Finding the right strain along [1-100] under uniaxial stress for a chosen volume per atom in WN (P6_3/mmc)

The goal is a volume per atom of 10.27 Å³ for WN (P6_3/mmc), give or take 0.01 Å³. The question is what strain along [1-100] under uniaxial stress gets there. We use PBE calculations in GPAW to find out. Runs were possible at a fixed set of settings only. These were 0, +0.75, +1.5 and +2.25 %.

The first run is at 0 %. It gives 10.23 Å³. It is known that stretching a crystal usually gives it more volume. With the value too low, the search turns to +1.5 %. The result there is 10.31 Å³. A straight line through the last two runs hits the target at about +0.75 %. The nearest available setting is +0.75 %. It gives 10.27 Å³. The target is reached at +0.75 %, where the result is 10.27 Å³.